The question is which biaxial strain in the (100) plane brings the maximum zone-centre phonon frequency without LO shift of SiGeO4 (Cmmm) to 920.63 cm⁻¹, within 4.00 cm⁻¹. Calculations with PBEsol in VASP answer it. Runs are possible only at -2, -1, 0, +1 and +2 %.

At -1 %, the first result is 893.87 cm⁻¹. The value falls short of the target. One run cannot show which way to go. A second run at 0 % gives 871.49 cm⁻¹.

The linear estimate from the last two runs is about -2.2 %. The closest setting on offer is -2 %. The result is 919.53 cm⁻¹. This is close enough to 920.63 cm⁻¹. The search is complete.